## Pressure and the elastic constant C33 of ZnS (wurtzite)

This section asks one question. What pressure gives ZnS (wurtzite) an elastic constant C33 of 179.1 GPa, within 4.0 GPa? Runs with PBEsol in Quantum ESPRESSO settle it. The available settings are 0, 4, 8 and 16 GPa. No others can be used.

A first run at 0 GPa gives 150.7 GPa. The search started from an extreme setting. That run gave a value that was too low. All remaining settings therefore lie on one side. The next choice was 8 GPa, which gave 189.6 GPa.

By a linear estimate from the last two runs, the target lies near 5.8 GPa. The closest setting is 4 GPa. Its result is 171.4 GPa. The search ends without a match. The settings 4 GPa and 8 GPa are neighbours, and the target of 179.1 GPa lies between their results. Neither result is within the tolerance. The closest is 4 GPa, with 171.4 GPa. A straight line between the two results reaches the target at about 5.7 GPa.